The net spin moment per atom of NbMnAs2 (P-3m1) depends on the biaxial strain in the (0001) plane. Target: 0.491 μB, tolerance 0.004 μB. Each run is an LDA calculation in Quantum ESPRESSO 7.5. All geometries come from a prior relaxation with PBEsol. We can run at -2, -1, 0, +1 and +2 % and at no other setting.

At 0 %, the first calculation gives 0.508 μB. Above target. We try -2 % to learn which way to move. It gives 0.475 μB. A straight line through the last two runs reaches the target at about -1.0 %. The nearest available setting is -1 %. It gives 0.490 μB. This is within the tolerance. The search ends after three runs.